## Finding the strain along [001] under uniaxial stress at which ZrHfGe2O8 (I-4) reaches a given volume per atom

Using MACE-MPA-0 in MACE, we search for the strain along [001] under uniaxial stress at which the volume per atom of ZrHfGe2O8 (I-4) lies within 0.010 Å³ of 10.528 Å³. Runs are available only at -4.5, -3, -1.5 and 0 %, and no intermediate settings may be used.

Starting at -4.5 %, we find 10.490 Å³.

So far the value is too low. Since stretching a crystal usually gives it more volume, the next setting should lie on the side that corrects this, and we therefore try -3 %, which gives 10.562 Å³.

The search therefore ends without a setting that satisfies the tolerance. Between the neighbouring settings -4.5 % and -3 % the result passes through the target of 10.528 Å³, but neither run lands close enough to it. The best we can offer is -3 %, with 10.562 Å³. Interpolating linearly between the two results, we would expect to reach the target at about -3.7 %.